The task is to find a crystal with an electron affinity of 3.599 eV, within 0.100 eV, among 11 films with (10-10) faces. Each candidate is calculated separately with r2SCAN in VASP 6.6.1. The structures used here come from an earlier relaxation with PBE. The following table gives the band gap of the candidates. The values come from earlier calculations.

```
candidate          crystal structure                     film  band gap (eV)
SiGe3(10-10)                  P6_3mc          3.5 Å, H-capped            1.9
Zn3TeSe2(10-10)                    –  10 Å, Te at the surface            1.5
SiC(10-10)                  wurtzite         16.1 Å, H-capped            2.9
AlIn2P3(10-10)                 P-3m1                    6.6 Å            0.3
K2Si2Pb2O7(10-10)                P-3                   14.9 Å            3.5
ScAlN2(10-10)                   R-3m                    5.3 Å            1.0
CdTe(10-10)                 wurtzite                   16.2 Å            1.5
InN(10-10)                  wurtzite                   12.4 Å            0.4
KAlMo2O8(10-10)                P-3m1                    9.7 Å            0.7
HfTa2O6(10-10)                 P-3m1                    6.3 Å            0.2
LiCl(10-10)                 wurtzite                   13.6 Å            6.5
```

Among films with (10-10) faces, a larger band gap has in earlier results mostly gone together with a smaller electron affinity. The search draws on this tendency. For LiCl(10-10), the first candidate, the calculation yields 1.375 eV. Too low a result points to a crystal with a smaller band gap. The choice is SiC(10-10), with 2.9 eV. It yields 2.177 eV. The result falls short of the target. We therefore turn to ScAlN2(10-10), whose band gap of 1.0 eV is smaller. Its value is 3.641 eV. The result falls within the tolerance around the target. This crystal is therefore the one looked for, found after three runs.